# Selection of a crystal with a target substitution energy from bismuth-doped crystals

Calculations with MACE-MPA-0 in MACE 0.3.16 were performed for one candidate at a time, in order to identify among 10 bismuth-doped crystals one whose substitution energy is 1.934 eV, within 0.200 eV.

Values of the distance to the site's neighbours, obtained in earlier calculations, are available for all candidates and are listed below.

```
candidate       crystal structure                      defect  mean distance to neighbours (Å)
CoSi                        P2_13  Bi-doped, cell of 32 atoms                            2.681
ZnAlGaS4                      I-4  Bi-doped, cell of 35 atoms                            2.727
Cu2HgSnTe4                  I-42m  Bi-doped, cell of 32 atoms                            3.016
Cu2ZnSnSe4                  I-42m  Bi-doped, cell of 40 atoms                            2.851
Ti2NbN3                    I4/mmm  Bi-doped, cell of 30 atoms                            2.320
Ca2Au2Pb                   P4/mbm  Bi-doped, cell of 30 atoms                            3.546
Sr2ZnN2                    I4/mmm  Bi-doped, cell of 25 atoms                            2.797
GeSnO4                    P-42_1m  Bi-doped, cell of 24 atoms                            2.181
ZrCo2Si2                   I4/mmm  Bi-doped, cell of 25 atoms                            3.011
Zn3Cd8HgSe10S2                 P1  Bi-doped, cell of 24 atoms                            2.744
```

Among bismuth-doped crystals, a larger distance to the site's neighbours has been found in earlier results to go mostly with a lower substitution energy, and the choice of candidates was guided accordingly.

The calculation for Bi-doped Cu2ZnSnSe4, taken first, gave 1.256 eV. Too low a result led to the choice of a crystal with a smaller distance to the site's neighbours, namely Bi-doped ZnAlGaS4 (2.727 Å), which yielded 2.131 eV. This crystal was therefore identified as the one sought, after two runs.